# Finding the pressure at which ScAl3 (Cu3Au type) reaches a target Fermi velocity

At which pressure does the Fermi velocity of ScAl3 (Cu3Au type) reach 8.58 ×10⁵ m/s, within 0.05 ×10⁵ m/s? This section answers the question with PBEsol calculations in SIESTA. Calculations are available only at 0, 5, 10, 15 and 20 GPa.

At 0 GPa, the starting point, the value is 7.46 ×10⁵ m/s.

A value that is too low at the extreme setting of the range leaves only one direction open. The search continued with 5 GPa and obtained 7.97 ×10⁵ m/s.

A linear estimate from the last two runs places the target near 11.0 GPa. The closest setting that can be used is 10 GPa, and it yields 8.28 ×10⁵ m/s.

A straight line through the previous two results crosses the target at about 14.8 GPa. Taking the nearest available setting, 15 GPa, yields 8.47 ×10⁵ m/s.

A straight line through the last two runs reaches the target at about 17.9 GPa. The nearest available setting is 20 GPa, which gives 8.59 ×10⁵ m/s.

This meets the target 8.58 ×10⁵ m/s within the tolerance, and no further run is needed.